We look for a crystal among 11 crystals that contain nickel whose density is 7.695 g/cm³, within 0.090 g/cm³. The density is calculated with r2SCAN, using VASP 6.6.1, for one candidate after the other.

The table below lists the mean atomic mass of each candidate, which is already known.

```
candidate    structure  mean atomic mass (u)
InNiSn2          P-6m2                   103
TiNiO3             R-3                    31
Ni2Mo             Immm                    71
Ni4Si3Ge            R3                    49
Al8Ni5Cu2Ir       Cmmm                    52
NiPdSi4           R-3m                    46
HfCo2NiSi4          Pm                    58
NiSe         NiAs type                    69
Ca2NiWO6          I4/m                    42
Hf2TiNiSi4          Pm                    72
NiAs2         fluorite                    70
```

For crystals that contain nickel, a higher mean atomic mass has mostly gone together with a higher density in earlier results, and this helps us decide which candidate to try. We begin with Al8Ni5Cu2Ir. Its density comes out as 7.014 g/cm³. The value lies below the target. We therefore choose a crystal with a higher mean atomic mass, namely HfCo2NiSi4 (58 u), which gives 7.557 g/cm³. That is too low. Moving to a higher mean atomic mass, we take NiAs2, whose mean atomic mass is 70 u. Its result is 7.038 g/cm³. With NiAs2, the value moved away from the target. The rule of thumb does not hold here, which means the mean atomic mass is not all that counts. We continue. Since the result is below the target, we look for a higher mean atomic mass. Hf2TiNiSi4, at 72 u, gives 7.647 g/cm³. This result meets the tolerance, so this crystal is the one we wanted.